Which biaxial strain in the (0001) plane gives CaZnCdO3 (P3m1) a volume per atom of 14.82 Å³? A deviation of up to 0.03 Å³ is accepted. The volume per atom is calculated with PBEsol in Quantum ESPRESSO. Runs are possible only at -4.5, -3, -1.5 and 0 %.

We start at 0 % and get 15.02 Å³.

The value so far is too high. Since stretching a crystal usually gives it more volume, the next setting is -1.5 %. It gives 14.82 Å³. The target is 14.82 Å³, and this result lies within the tolerance. We stop here.